For NbP (I4_1md), what pressure gives a lattice parameter c of 11.119 Å within 0.010 Å? Calculations with PBEsol, done in VASP 6.6.1, will tell us. The available settings are 0, 3, 6 and 12 GPa. Any answer therefore has to be one of these values.

To start, we try 12 GPa, which gives 10.992 Å. The result so far is too low. Since pressure usually shortens the lattice parameters, the next setting should lie on the side that corrects this, so we ran 6 GPa, which gave 11.123 Å. This meets the target within the tolerance, and the search stops here. All together, two runs were made. If we interpolate between the runs, the setting for exactly 11.119 Å comes out at about 6.18 GPa.